# Finding a crystal with the wanted work function among films with (111) faces that contain titanium

I was looking for one among 8 films with (111) faces that contain titanium with a work function of 3.956 eV, to within 0.020 eV. Each candidate was calculated in turn in GPAW using PBEsol.

For each candidate, the mean nearest-neighbour distance from earlier calculations is shown in the table.

```
candidate       crystal structure                     film  mean nearest-neighbour distance (Å)
TiAl3(111)                      –   9 Å, Al at the surface                                2.718
ZrTi(111)                       –  10 Å, Ti at the surface                                2.881
TiZn3(111)             Cu3Au type                    6.7 Å                                2.681
Ti2Al3Pt3(111)                  –   9 Å, Pt at the surface                                2.630
Ti2Al3Ir3(111)                  –   9 Å, Ir at the surface                                2.575
ScTiIr6(111)                    –   9 Å, Ti at the surface                                2.640
Ti2Al3Rh3(111)                  –   9 Å, Rh at the surface                                2.564
LaMgTi2(111)                    –   9 Å, Ti at the surface                                2.940
```

For films with (111) faces that contain titanium, a larger mean nearest-neighbour distance had mostly gone with a smaller work function in earlier results. I chose candidates with that in mind. The search began with Ti2Al3Rh3(111), for which I got 4.380 eV. Since the value was too high, I went for TiAl3(111), with a larger mean nearest-neighbour distance of 2.718 Å. It came out at 4.425 eV. The step to TiAl3(111) led away from the target, against expectation, so the mean nearest-neighbour distance did not tell the whole story. The search continued. Since the value was too high, I went for ZrTi(111), with a larger mean nearest-neighbour distance of 2.881 Å. It came out at 3.944 eV. Since that was close enough to 3.956 eV, this crystal was the one sought.